Among 11 crystals of three elements, a crystal with a band gap of 0.61 eV, within 0.05 eV, was sought. Candidates were calculated one after another with r2SCAN+rVV10 in the unnamed code. Prior to these calculations, HSE06 had been used to relax the crystal structures. Each candidate's mean atomic mass was available in advance and is shown in the table below.

| candidate | structure | mean atomic mass (u) |
|---|---|---|
| SnPb6Te7 | R-3m | 161.08 |
| Y2NiO4 | I4/mmm | 42.93 |
| NiWO4 | P2/c | 51.09 |
| SnPb6Se7 | R-3m | 136.76 |
| Lu2NiO4 | I4/mmm | 67.52 |
| CoAs2O6 | P-31m | 33.86 |
| La2NiO4 | I4/mmm | 57.22 |
| Ga2GeTe | I-42d | 84.92 |
| NiMoO4 | Cmcm | 36.44 |
| SnPb3O6 | R-3 | 83.63 |
| BiFeO3 | R3c | 62.56 |

For crystals of three elements, a higher mean atomic mass had mostly coincided with a smaller band gap in earlier results, so candidates were selected with this in mind. First, CoAs2O6 was calculated, with a result of 1.77 eV. The value exceeded the target, and SnPb6Se7, whose mean atomic mass of 136.76 u was higher, was calculated next. It gave 0.42 eV. The value fell short of the target, and SnPb3O6, whose mean atomic mass of 83.63 u was lower, was calculated next. It gave 1.18 eV. Since the result was too high, the next candidate was chosen with a higher mean atomic mass. This was Ga2GeTe (84.92 u), which gave 0.61 eV. The search therefore ended with this crystal, which came within the tolerance of the target.